Here the task is to tune the biaxial strain in the (001) plane until the volume per atom of CrGa4 (C2/m) is 16.329 Å³, within 0.040 Å³. The runs are done with PBE in GPAW. Keep in mind that runs exist for -2, -1, 0, +1 and +2 % only.

At 0 %, the first calculation gives 16.128 Å³. So far the value is too low. Since stretching a crystal usually gives it more volume, the next run uses +1 %, which gives 16.324 Å³. The result is within the tolerance, and the search is finished after two runs.